The task is to find, among 8 crystals of three elements, a crystal with a formation energy of −1.4608 eV/atom within 0.0800 eV/atom. We calculate one candidate after another with PW91, using SIESTA. Each candidate comes with a known mean atomic mass, listed in the table below.

```
candidate,structure,mean atomic mass (u)
HgPtAs2,R3m,136.38
Zn3CdO4,P3m1,46.57
V3WO8,Pmmm,38.72
Zr2TiN3,I4/mmm,45.39
LiBiTe2,R-3m,117.78
LiAg5F6,P-3m1,55.02
TaBiO4,C2/c,75.65
TiTa3Si4,Fmmm,87.88
```

To choose the next candidate, I rely on earlier results for crystals of three elements: those with a higher mean atomic mass mostly have a higher formation energy.

The search opens with V3WO8, which gives −2.4879 eV/atom. Because the result is too low, we move to a higher mean atomic mass and choose TiTa3Si4 (87.88 u). Its result is −0.2957 eV/atom. We fit a straight line to the last two results and obtain a mean atomic mass of about 61.75 u for the target. The closest remaining candidate, LiAg5F6 with 55.02 u, gives −1.3975 eV/atom. The search stops here, after three runs, because this crystal meets the target closely enough.